The task is to find the pressure at which InP (zinc blende) has a minimum direct gap of 1.232 eV, within 0.020 eV. The runs use G0W0@LDA in ABINIT. The crystal structures were relaxed beforehand with another method, PBEsol. Results can be obtained for 0, 1.5, 3 and 6 GPa, and for no other settings.

The first run, at 1.5 GPa, gives 1.368 eV. Since the value is too high and a single run gives no direction, a second run follows at 0 GPa, with 1.236 eV. This meets the target: 0 GPa gives 1.236 eV, after two runs.